# Finding the share of Si replaced by Sn that gives Si3Ge3N8 (C2) the density we want

We now use GPAW and PBEsol to find out at what share of Si replaced by Sn the density of Si3Ge3N8 (C2) comes to 6.3 g/cm³, allowing a tolerance of 0.1 g/cm³. Only the following settings are available for the runs: 0, 33.3, 66.7 and 100 %.

We begin at 33.3 %, which gives 5.3 g/cm³.

This is below the target. To see which way to move, we need a second run, so we try 100 % and get 6.3 g/cm³.

That is close enough to the target of 6.3 g/cm³, and we can stop.